Searching films that contain mercury for a chosen electron affinity

The task is to pick from 11 films that contain mercury the one whose electron affinity is 4.00 eV, to within 0.03 eV. Each candidate in turn is calculated with HSE06, using VASP. All crystal structures had been relaxed with PBE before these calculations. Each candidate's band gap, taken from earlier calculations:

| candidate | crystal structure | film | band gap (eV) |
|---|---|---|---|
| ZnCdHgSe3(11-20) | P3m1 | 4.3 Å | 2.549 |
| CdHg2Te2S(11-20) | P3m1 | 9.1 Å | 1.561 |
| CdHgTeSe(11-20) | R3m | 6.8 Å | 1.771 |
| Hg3TeSeS(11-20) | P3m1 | 4.5 Å | 1.943 |
| Cu2HgI4(101) | I-42m | 11.1 Å | 2.047 |
| ZnHgTeSe(11-20) | R3m | 6.6 Å | 1.862 |
| CdHgSeS(11-20) | R3m | 4.3 Å | 2.418 |
| HgS(10-10) | P6_3mc | 7.4 Å | 1.288 |
| Hg2As3I(001) | C2/c | 4.2 Å | 1.975 |
| ZnHgSeS(11-20) | P3m1 | 6.2 Å | 2.511 |
| HgCdSe2(110) | Pmn2_1 | 11.4 Å | 1.492 |

A guide for films that contain mercury: when the band gap is larger, the electron affinity is mostly smaller. Earlier results show this. We start with ZnHgTeSe(11-20), which gives 3.95 eV. Since the value is too low, the next candidate has a smaller band gap. That is CdHgTeSe(11-20), with 1.771 eV. Its result is 3.99 eV. The target was 4.00 eV, and this crystal meets it. We stop after two runs.